Among 15 crystals of space group Imm2 that contain oxygen, we look for one whose band gap equals 2.39 eV within 0.10 eV. The unnamed code calculates the band gap at the PBEsol level for one candidate at a time.

Earlier calculations supply the formation energy for every candidate. The table collects these values.

```
candidate,formation energy (eV/atom)
Mg2Cd2SiSnO8,-1.99
BaSrPb2O6,-1.78
BaHf2PbO6,-3.00
LuYSc2O6,-3.54
SiGeSnCO8,-1.58
Sr2Ca2Bi2O,-1.54
Al2W2SO7,-2.08
MgZn2O3,-1.86
AlBi3O6,-1.56
CaHf2PbO6,-2.98
Hf2SiGeO8,-2.76
SrHf2PbO6,-3.00
Sr2Ca2Sb2O,-1.63
TiTa2NbO8,-2.78
TiSiGeSnO8,-2.27
```

Within crystals of space group Imm2 that contain oxygen, a higher formation energy mostly means a smaller band gap, as earlier results show. This trend steers the selection. The first calculation, for BaHf2PbO6, returns a band gap of 3.56 eV. That is too high, so the next candidate has a higher formation energy: TiSiGeSnO8, at -2.27 eV/atom. It gives 1.85 eV. The result falls short of the target. We move to a lower formation energy and take Hf2SiGeO8 (-2.76 eV/atom), which yields 2.40 eV. That value meets the target, which identifies this crystal and ends the search.